For Ge (diamond), the biaxial strain in the (001) plane required for a density of 4.946 g/cm³ within 0.005 g/cm³ is located by successive PBE runs in CP2K. Calculations are available only at the following settings: 0, +0.5, +1 and +1.5 %.

An initial run at +0.5 % gives 4.980 g/cm³. The result so far is too high. Given that stretching a crystal usually lowers its density, +1 % is chosen next and yields 4.948 g/cm³. With this result inside the tolerance, the search concludes after two runs.